This section searches 15 crystals of space group P4/mmm for a maximum zone-centre phonon frequency without LO shift of 165.2 cm⁻¹, with a tolerance of 20.0 cm⁻¹. The calculations use PET-MAD-S 1.6 in UPET and proceed candidate by candidate.

Previous calculations supply the mean nearest-neighbour distance for all candidates. They are listed below.

```
candidate	mean nearest-neighbour distance (Å)
Ag2ClF	2.5380
IrWO6	1.8820
Cs3Rb2Cl5	3.4952
K5ICl4	3.2099
VMoC2	2.1347
CsCd4AsN2	2.5477
MgCdS2	2.6711
GeSnTeS	2.9430
CsRbPb2Cl6	3.0546
ScGaN2	2.1848
ZnSnSeS	2.7617
HfTa3C4	2.2326
Na2CaZnF6	2.1789
ZrHfSi2	2.6740
Sc3InN4	2.2319
```

Among crystals of space group P4/mmm, a larger mean nearest-neighbour distance has in earlier results mostly gone together with a lower maximum zone-centre phonon frequency without LO shift. The search draws on this tendency. We begin with IrWO6, which gives 979.6 cm⁻¹. The next candidate, Cs3Rb2Cl5, has a larger mean nearest-neighbour distance of 3.4952 Å, since the last result was too high. It gives 168.7 cm⁻¹. With this result the target is met within the tolerance. This crystal is the answer, and the search took two runs.